The question for InHF2 (P4/mmm) is at which biaxial strain in the (001) plane its mean nearest-neighbour distance reaches 1.980 Å, within 0.002 Å. We answer it with PBE calculations in VASP 6.6.1. The calculations can be done at -1.5, 0, +1.5 and +3 % and at no other settings.

The search begins at 0 %, with a result of 1.994 Å.

Our current value was too high. Physics helps here: stretching a crystal usually moves its atoms apart. That fixes the side of the next setting, −1.5 %, and the run there gave 1.981 Å.

This lies close enough to the target value of 1.980 Å, so no further runs are needed.